For La3Sc (Imm2), I searched for the strain along [010] under uniaxial stress that gives a mean nearest-neighbour distance of 3.547 Å within 0.003 Å, using calculations with MACE-MPA-0 in MACE. My calculations are limited to the settings -2.4, -1.2, 0, +1.2 and +2.4 %.

My first run, at +1.2 %, gave 3.536 Å.

The value so far was too low. Since stretching a crystal usually moves its atoms apart, I moved to +2.4 %, which gave 3.549 Å.

The result is within the tolerance, which ended the search after two runs.

Between the runs, the value should pass exactly 3.547 Å at about +2.22 %, according to an interpolation.